Finding a crystal with a chosen volume per atom among crystals of space group Pnma

The task is to find, among 10 crystals of space group Pnma, a crystal with a volume per atom of 14.26 Å³, to within 0.30 Å³. Each candidate is calculated separately with PBE+U in VASP. The table below gives the mean atomic mass of each candidate, which is known in advance.

```
candidate  mean atomic mass (u)
HoCrO3                       53
CoCuF5                       31
EuInPd                      124
Cr2BeO4                      25
LiMnCuO2                     31
EuRuSi                       94
LaMnO3                       48
CrTlAgO3                     69
CoIO4                        42
VSO4F                        24
```

Among crystals of space group Pnma, a higher mean atomic mass has mostly gone with a larger volume per atom in earlier results. This helps us decide which candidate to try.

1. We start the search with CoCuF5 and obtain 13.18 Å³.
2. We are below the target, so the next crystal should have a higher mean atomic mass. LaMnO3 fits, with 48 u, and gives 12.75 Å³.
3. For LaMnO3 the value went the wrong way, although the rule of thumb said otherwise. The mean atomic mass alone does not decide the outcome, and we continue. We are below the target, so the next crystal should have a higher mean atomic mass. HoCrO3 fits, with 53 u, and gives 11.27 Å³.
4. The result for HoCrO3 moved away from the target, against the rule of thumb. So the mean atomic mass is not all that matters. The search goes on. We are below the target, so the next crystal should have a higher mean atomic mass. CrTlAgO3 fits, with 69 u, and gives 14.26 Å³.

That is close enough to 14.26 Å³, and the search ends with this crystal.